### Tuning the minimum direct gap of ZnSe (zinc blende) by thickness of a film with (110) faces

This brief looks for the thickness of a film with (110) faces at which ZnSe (zinc blende) has a minimum direct gap of 4.2 eV, to within 0.1 eV. The calculations use GLLB-SC and are run with GPAW. The crystal structures had been relaxed with PBEsol before these calculations. For reference, the available settings are 4, 8, 12 and 15.9 Å, and no others.

The search starts at 8 Å, with a result of 3.4 eV. The value is below the target, and a single run cannot tell the direction, so we try 15.9 Å next. The result is 2.9 eV.

Reversing direction, the next run is at 4 Å, with a result of 4.2 eV. The result meets the target within the tolerance, which ends the search after three runs.